Calculations with PET-OMAD-S in UPET 0.3.1 were used to find the share of Co replaced by Ni at which CoSi2 (fluorite) has a Young's modulus of 203.76 GPa, within 3.00 GPa. The calculations are limited to 0, 25, 50, 75 and 100 %.

The first run, at 75 %, gave 184.47 GPa. Since one run alone gives no direction and the value was too low, a second run followed at 25 %. It yielded 213.78 GPa. From the last two runs, a linear estimate puts the target at about 42 %. The run at the nearest setting, 50 %, yielded 205.61 GPa. This lies within the tolerance of the target value. No further runs are needed.